At what biaxial strain in the (0001) plane does the density of Ta3AlC2 (P6_3/mmc) reach 12.074 g/cm³, within 0.030 g/cm³? Calculations with r2SCAN in GPAW 26.7.0 answer this. Runs are possible only at 0, +1.2, +2.4 and +3.6 %.

The first setting tried is 0 %. It yields 12.430 g/cm³. The result is too high, and stretching a crystal usually lowers its density. So +1.2 % is the next setting. It yields 12.239 g/cm³. A straight line through the last two runs reaches the target near +2.2 %. The nearest available setting is +2.4 %, which gives 12.070 g/cm³. That is within the tolerance, so no further run is needed. Total: three runs.